Finding the biaxial strain in the (001) plane that gives Hf5NbC6 (C2/m) the wanted volume per atom

We want the biaxial strain in the (001) plane at which Hf5NbC6 (C2/m) has a volume per atom of 12.50 Å³, within 0.04 Å³. The calculations for this are done with r2SCAN in VASP 6.6.1. The available settings are -2, -1, 0, +1 and +2 %, and runs can only be done at these values.

At 0 %, the first calculation gives 12.21 Å³. The value so far is too low. Since stretching a crystal usually gives it more volume, the next run uses +1 %, and it gives 12.39 Å³. A straight line through the last two runs reaches the target at about +1.6 %. The nearest setting available is +2 %, and it gives 12.58 Å³. The settings +1 % and +2 % are neighbours, and the target of 12.50 Å³ lies between their results, but neither result is within the tolerance. The closest is +2 %, with 12.58 Å³. A straight line between the two results reaches the target at about +1.6 %.